Finding the thickness of a film with (11-20) faces at which MgZn2CdS4 (P3m1) reaches a target electron affinity

Target: an electron affinity of 3.69 eV ± 0.01 eV for MgZn2CdS4 (P3m1). Runs with PBEsol in VASP vary the thickness of a film with (11-20) faces until the target is met. Runs are possible only at 3.9, 5.9, 7.8 and 9.8 Å.

We start at 5.9 Å and get 3.57 eV. That is too low. One run does not show which way to go, so a second run follows at 9.8 Å. It gives 3.71 eV. The target lies between the results at 5.9 Å and 9.8 Å, so the next run uses 7.8 Å, between the two. It gives 3.69 eV. This lies within the tolerance, so the search ends after three runs.